### Searching over the biaxial strain in the (001) plane for a wanted density of states near the Fermi level of ThGe2 (I4_1/amd)

At which biaxial strain in the (001) plane does the density of states near the Fermi level of ThGe2 (I4_1/amd) reach 0.47 states/eV per atom? We allow a tolerance of 0.01 states/eV per atom and find the answer with r2SCAN calculations in VASP. The settings available to us are limited to -2.25, -1.5, -0.75 and 0 %, so the search has to stay within these values.

The first run, at 0 %, gives 0.52 states/eV per atom. A value that is too high at an extreme setting narrows the search a good deal: only the settings on one side are left. Following this, we move on to -1.5 %. The calculation gives 0.42 states/eV per atom. A straight line through the last two runs reaches the target at about -0.75 %. The nearest setting available is -0.75 %, and it gives 0.47 states/eV per atom. We have reached 0.47 states/eV per atom within the tolerance, and the search ends here.